# Picking a crystal by its shear modulus among crystals that contain lithium

The goal: among 13 crystals that contain lithium, find a shear modulus of 37 GPa. Within 4 GPa is fine. The shear modulus comes from PBEsol, run in the unnamed code, candidate by candidate.

First, the formation energy of each candidate. These come from earlier calculations.

| candidate | formation energy (eV/atom) |
|---|---|
| Li2ZnSiSe2S2 (C2) | -0.91 |
| Li5BrCl4 (I4/mmm) | -1.84 |
| Li6BrClO2 (P4/mmm) | -1.82 |
| Li4InAg2Bi (R3m) | -0.34 |
| LiCuHgPbTe4 (I-4) | -0.22 |
| LiPbP (P4_2/mmc) | -0.13 |
| LiAgB2O4 (I-4) | -1.88 |
| LiNiO2 (R-3m) | -1.11 |
| Sr3LiAsO6 (R-3c) | -2.44 |
| LiAl5O8 (Pmna) | -3.01 |
| LiCr3O8 (Pnnm) | -1.91 |
| Li2NbVO6 (R-3) | -2.42 |
| LiCoIrSi (F-43m) | -0.58 |

Earlier results for crystals that contain lithium show a pattern. Those with a higher formation energy mostly have a lower shear modulus. We use that to pick the next candidate.

We start with LiAgB2O4. Its shear modulus comes out at 75 GPa. Above target. Next is Li2ZnSiSe2S2, whose formation energy is higher, at -0.91 eV/atom. We get 19 GPa. A linear estimate from the last two results says: formation energy near -1.22 eV/atom. The nearest candidate left is LiNiO2, with -1.11 eV/atom. Result: 37 GPa. So this is the crystal we were looking for.